Finding the pressure at which NaLiSi2 (Imm2) reaches a given lattice parameter c

The task is to determine at which pressure the lattice parameter c of NaLiSi2 (Imm2) comes to 5.57 Å within 0.05 Å. Each run is a PBE calculation in VASP 6.6.1. In this exercise the calculations can be carried out only at the settings 0, 1.5, 3 and 6 GPa, so the answer must be chosen from among these values.

Our first run is made at 0 GPa, and it gives 6.62 Å. At this stage the value is too high. It is known that pressure usually shortens the lattice parameters, and so the setting 3 GPa should bring the value closer to the target. The run gives 6.01 Å. A linear estimate from the last two points puts the target at roughly 5.2 GPa, so the next run is at 6 GPa, the nearest setting we can use. It yields 5.54 Å. That is close enough to 5.57 Å to meet the tolerance, and the search is therefore finished.